## Search over pressure for a prescribed change in volume per atom of BAs (zinc blende)

The question is at which pressure the change in volume per atom of BAs (zinc blende) equals -6.888 %, to within 0.300 %. It is answered by PBEsol calculations carried out in GPAW 26.7.0. Runs are available only at the following settings: 4, 8, 12 and 16 GPa.

The first run is made at 8 GPa and gives -4.952 %. The value is too high, and the direction of change is not yet known. A second run at 12 GPa gives -7.027 %. The search is terminated: the tolerance is satisfied after two runs.